**Selecting from crystals of space group Pmm2 that contain vanadium by Fermi velocity**

The task is to find, among 9 crystals of space group Pmm2 that contain vanadium, a crystal with a Fermi velocity of 1.978 ×10⁵ m/s within 0.030 ×10⁵ m/s. We use PBE in the unnamed code and treat the candidates one by one.

For each candidate, the mean nearest-neighbour distance is already known from previous calculations. The table collects these values.

| candidate | mean nearest-neighbour distance (Å) |
|---|---|
| NbVCN | 2.159 |
| ScZr2V | 3.012 |
| ZrVSnC | 2.229 |
| VSnPbC | 2.253 |
| ZrVN2 | 2.163 |
| ScTi2V | 2.796 |
| ScHf2V | 2.987 |
| ScTa2V | 2.815 |
| VMoN2 | 2.112 |

The choice of the next candidate follows a trend seen in earlier results for crystals of space group Pmm2 that contain vanadium: a larger mean nearest-neighbour distance mostly comes with a lower Fermi velocity.

The search starts with ZrVSnC. Its Fermi velocity is 2.630 ×10⁵ m/s.

Since the result exceeds the target, the next candidate has a larger mean nearest-neighbour distance. We take ScTi2V (2.796 Å) and find 1.967 ×10⁵ m/s.

This crystal matches the target 1.978 ×10⁵ m/s and ends the search after two runs.